A target minimum optical phonon frequency among crystals that contain gallium

Which of 12 crystals that contain gallium reaches a minimum optical phonon frequency of 43.99 cm⁻¹, within 4.00 cm⁻¹? We answer by computing candidates in turn with PET-OMat-S in UPET 0.3.1.

Previous calculations provide the bulk modulus for all candidates. The table below collects them.

```
candidate   structure  bulk modulus (GPa)
Ga3In3As5P       Pmm2                  54
GaFe2P           P2_1                 153
Y2GaAg         P4/mmm                  63
GaInBN3          Imm2                 190
GaIn2SbAs2         Cm                  46
GaInP2           P3m1                  66
Al2Ga3InN6         R3                 165
YGa2Ni2C       I4/mmm                 121
GaBP2             R3m                 104
Na9Ga4           Cmcm                  15
GaPd2           P-62m                 143
Li2AlGaO4        C2/m                 136
```

Previous results on crystals that contain gallium indicate that the minimum optical phonon frequency is mostly higher where the bulk modulus is higher. The search relies on this trend. The search begins with GaInBN3. Its minimum optical phonon frequency is 73.37 cm⁻¹. The result is too high. We therefore pick a crystal with a lower bulk modulus: Al2Ga3InN6, at 165 GPa. It gives 129.02 cm⁻¹. Al2Ga3InN6 departs from the expected trend. Its result lies further from the target. Other factors besides the bulk modulus must matter. Since the value is above the target, we try Y2GaAg, with a lower bulk modulus of 63 GPa. This gives 89.85 cm⁻¹. Since the value is above the target, we try Na9Ga4, with a lower bulk modulus of 15 GPa. This gives 15.24 cm⁻¹. The last two results define a straight line. It meets the target at a bulk modulus of roughly 33 GPa. We take GaIn2SbAs2 (46 GPa), the nearest candidate left, and obtain 46.25 cm⁻¹. It matches 43.99 cm⁻¹ within the tolerance. The search ends after five runs.